### Screening crystals of space group P4/mmm for a chosen Debye temperature

Which of these 15 crystals of space group P4/mmm has a Debye temperature of 376 K? We accept anything within 10 K and check candidates one by one with SevenNet-l3i5 calculations in SevenNet.

Each candidate's volume per atom is already known from earlier calculations, and the table collects them:

| candidate | volume per atom (Å³) |
|---|---|
| Sr2SnPbO6 | 14.87 |
| LiLaRu2O6 | 12.32 |
| CaTaNO2 | 13.08 |
| Ba2TiVO6 | 12.98 |
| Sr2ScNbO6 | 13.79 |
| Ba2TiNbO6 | 13.78 |
| GaInS2 | 20.76 |
| Mg4GeSn | 24.22 |
| SnPbTe2 | 34.23 |
| Mg4Te2SeS | 23.22 |
| CsPbBrCl2 | 39.61 |
| BaCaHf2O6 | 14.32 |
| Ba2TiTaO6 | 13.75 |
| CuRu3 | 13.56 |
| Y2ZnPt | 22.40 |

Earlier results for crystals of space group P4/mmm show that those with a larger volume per atom mostly have a lower Debye temperature, and we use this to guide the choice.

1. Starting with Ba2TiNbO6, the Debye temperature is 514 K.
2. The result exceeds the target, so a larger volume per atom is needed. Y2ZnPt has 22.40 Å³ and gives 197 K.
3. From the last two results, a straight line says we need a volume per atom of roughly 17.53 Å³. Among the remaining crystals, Sr2SnPbO6 is nearest with 14.87 Å³. Its result is 380 K.

This is the crystal we were looking for, so the search ends here.